We search 12 crystals that contain gallium for a shear modulus of 33.0 GPa, within 3.0 GPa, calculating one candidate at a time with PET-MAD-S 1.6 in UPET.

Known from earlier work, the mean nearest-neighbour distance of each candidate is shown below.

| candidate | mean nearest-neighbour distance (Å) |
|---|---|
| Al2Ga2Sb3As (P3m1) | 2.584 |
| HfNbGa6 (C2/m) | 2.690 |
| Y3GaP4 (Pm-3m) | 2.809 |
| ScAl3Ga4P8 (Fmm2) | 2.383 |
| Al2Ga3InAs4N2 (Cm) | 2.134 |
| AlGa2InBiSbAs2 (Pm) | 2.539 |
| GaAlAs2 (P-4m2) | 2.457 |
| GaB3P4 (Cm) | 2.006 |
| GaW4Se8 (F-43m) | 2.450 |
| AlGa2As3 (P3m1) | 2.454 |
| GaIn2N3 (I-4m2) | 2.064 |
| GaAlN2 (Pmn2_1) | 1.901 |

The choice of candidate follows a pattern seen earlier for crystals that contain gallium. Where the mean nearest-neighbour distance is larger, the shear modulus is mostly lower.

The calculation for Al2Ga3InAs4N2, the first candidate, gives 50.5 GPa. The result is above the target. We turn to ScAl3Ga4P8, whose mean nearest-neighbour distance is larger at 2.383 Å, and obtain 35.2 GPa. That settles the search: this crystal is the one wanted.